Tuning the mean nearest-neighbour distance of GaAlP2 (Cm) by strain along [010] under uniaxial stress

Which strain along [010] under uniaxial stress gives GaAlP2 (Cm) a mean nearest-neighbour distance of 2.3536 Å, within 0.0005 Å? Runs with PBEsol in ABINIT are used to find it. Runs are available only at -1.2, 0, +1.2 and +2.4 %.

At 0 %, the first run gives 2.3608 Å. The last result was too high. The next setting was chosen on the side indicated by a known effect. That effect is that stretching a crystal usually moves its atoms apart. With −1.2 %, the value is 2.3534 Å. This value lies close enough to the target of 2.3536 Å. The search is complete.